Among 10 crystals that contain tantalum, one with a density of states near the Fermi level of 0.89 states/eV per atom is wanted, to within 0.02 states/eV per atom. The density of states near the Fermi level is obtained for each candidate in turn with vdW-DF-cx, using VASP 6.6.1. Before these calculations, the crystal structures were relaxed with PBEsol.

For every candidate, the mean atomic mass is known in advance:

```json
[
  {"candidate": "Ta2NbPO2", "structure": "Pm", "mean atomic mass (u)": 86.30},
  {"candidate": "Ta3C2", "structure": "P6_3/mmc", "mean atomic mass (u)": 113.37},
  {"candidate": "Ta2V", "structure": "I4/mmm", "mean atomic mass (u)": 137.61},
  {"candidate": "TaNbN2", "structure": "P-3m1", "mean atomic mass (u)": 75.47},
  {"candidate": "Ta2NbPN2", "structure": "Pm", "mean atomic mass (u)": 85.63},
  {"candidate": "Ta2NbPC2", "structure": "Pm", "mean atomic mass (u)": 84.97},
  {"candidate": "TaVSe5", "structure": "I4mm", "mean atomic mass (u)": 89.54},
  {"candidate": "TaSi2", "structure": "P6_222", "mean atomic mass (u)": 79.04},
  {"candidate": "Ta3Co2Mo", "structure": "Fmm2", "mean atomic mass (u)": 126.11},
  {"candidate": "Ta2NbAs2P", "structure": "Pm", "mean atomic mass (u)": 105.94}
]
```

For crystals that contain tantalum, previous results indicate that the mean atomic mass and the density of states near the Fermi level tend to rise together, a higher mean atomic mass mostly accompanying a higher density of states near the Fermi level. The next candidate is chosen with this in mind. Beginning with TaNbN2, the result is 0.27 states/eV per atom. This is too low, so the next candidate has a higher mean atomic mass: Ta2NbAs2P, with 105.94 u. It gives 0.42 states/eV per atom. That falls short, so the next candidate is Ta2V, with a higher mean atomic mass of 137.61 u. The calculation gives 1.47 states/eV per atom. A linear estimate from the last two results places the target at a mean atomic mass of about 120.12 u. The nearest remaining candidate is Ta3Co2Mo, at 126.11 u, which yields 0.88 states/eV per atom. This is the crystal sought, as its value is close enough to 0.89 states/eV per atom.